Task: find which of 9 crystals that contain gallium has a refractive index of 2.746, within 0.030. Refractive index calculated one candidate at a time with PBE in the unnamed code.

Candidates with their minimum direct gap, as calculated before:

```json
[
  {"candidate": "AlGa2N3", "structure": "R3", "minimum direct gap (eV)": 2.405},
  {"candidate": "ScGa5N6", "structure": "P3m1", "minimum direct gap (eV)": 1.873},
  {"candidate": "Ga2CdSe4", "structure": "I-4", "minimum direct gap (eV)": 1.342},
  {"candidate": "GaAgO2", "structure": "P6_3/mmc", "minimum direct gap (eV)": 1.658},
  {"candidate": "AlGa2N3", "structure": "P6_3mc", "minimum direct gap (eV)": 2.318},
  {"candidate": "RbGaF4", "structure": "I-4m2", "minimum direct gap (eV)": 5.386},
  {"candidate": "YScGa2N4", "structure": "Cm", "minimum direct gap (eV)": 1.316},
  {"candidate": "GaP", "structure": "zinc blende", "minimum direct gap (eV)": 1.578},
  {"candidate": "Sc3AlGa2N6", "structure": "Cm", "minimum direct gap (eV)": 2.430}
]
```

For crystals that contain gallium, earlier results give a trend: where the minimum direct gap is larger, the refractive index is mostly lower. The choice of candidates follows this.

Start with AlGa2N3 (P6_3mc): 2.333. This is too low, so the next candidate has a smaller minimum direct gap: Ga2CdSe4, with 1.342 eV. It gives 2.728. This is the crystal sought. Search closed.